We want to find the biaxial strain in the (001) plane at which Fe5Co3 (C2/m) has a density of states near the Fermi level of 0.74 states/eV per atom, within 0.01 states/eV per atom. The runs are done with PBEsol in VASP 6.6.1. Keep in mind that calculations are available only at -2.4, -1.2, 0, +1.2 and +2.4 %, so the answer has to be one of these settings.

We start at -1.2 % and obtain 0.78 states/eV per atom. Too high. To learn which direction helps, we make a second run at -2.4 % and obtain 0.84 states/eV per atom. A linear estimate from the last two points puts the target near -0.4 %. We take the closest setting, 0 %, and obtain 0.74 states/eV per atom. The target is met within the tolerance, and the search is complete.

All runs discussed so far are collected below in the order in which they were made.

```
strain (%)  DOS within 0.2 eV of the Fermi level (states/eV per atom)
-1.2                                                             0.78
-2.4                                                             0.84
0                                                                0.74
```